Aim: the pressure that brings the lattice parameter c of CrMo3CN3 (Pm) to 5.578 Å, within 0.001 Å. Method: PBEsol in VASP 6.6.1. I can run the calculations only at the following settings: 0, 1.5, 3 and 6 GPa.

Run 1 is at 0 GPa. It gives 5.585 Å. The last run left the value too high. Given that pressure usually shortens the lattice parameters, the next setting should be 3 GPa. With it I get 5.571 Å. Drawing a straight line through the last two runs puts the target at roughly 1.5 GPa. I take 1.5 GPa, the nearest available, and get 5.578 Å. This is within the tolerance, so I stop here.